# Setting the pressure to obtain a target shortest interatomic distance for CuAu (P4/mmm)

The task is to find the pressure at which CuAu (P4/mmm) has a shortest interatomic distance of 2.631 Å, to within 0.020 Å, using calculations with PBE in the unnamed plane-wave code. The calculations in this exercise can only be run at the following settings: 0, 0.9, 9 and 30 GPa.

A first run at 0 GPa gives a value of 2.724 Å. Since the value is too high and pressure usually brings the atoms closer together, there is no need to test settings on the other side. The next run, at 9 GPa, produces 2.671 Å. We are closer now, but not yet there, so we continue in the same direction to 30 GPa and obtain 2.588 Å. The search ends without a match. The neighbouring settings 9 GPa and 30 GPa give results on either side of the target of 2.631 Å, but neither falls within the tolerance. The closer of the two is 9 GPa, with 2.671 Å, and a straight line between the two results would reach the target at about 19.12 GPa.